Which of 11 crystals that contain aluminium has a minimum optical phonon frequency of 192 cm⁻¹, within 4 cm⁻¹? The minimum optical phonon frequency is calculated with PET-OMat-S in UPET, one candidate at a time.

For each candidate, the bulk modulus is known from earlier calculations:

```
candidate    structure  bulk modulus (GPa)
Al4CuRu           I422               75.59
Sc3Al2GaN6        P3m1              153.56
AlCu6Bi           Pmm2               95.95
AlIn4Sb5            Cm               40.00
AlNiCu2           P2/m              149.23
Al2In3BN6         P31m              159.60
Al6Cu2Ru         P-3m1              100.25
VAlMo             I4mm              162.46
AlGa5SbP5         P3m1               67.68
Al5In2Sb5P2         Cm               50.35
La2AlSi           Amm2               52.07
```

Among crystals that contain aluminium, a higher bulk modulus mostly goes with a higher minimum optical phonon frequency, according to earlier results. The search uses this. The first candidate is AlNiCu2, with a minimum optical phonon frequency of 95 cm⁻¹. That is too low, so a crystal with a higher bulk modulus comes next: VAlMo, with 162.46 GPa. It gives 191 cm⁻¹. The search therefore ends here with the crystal sought.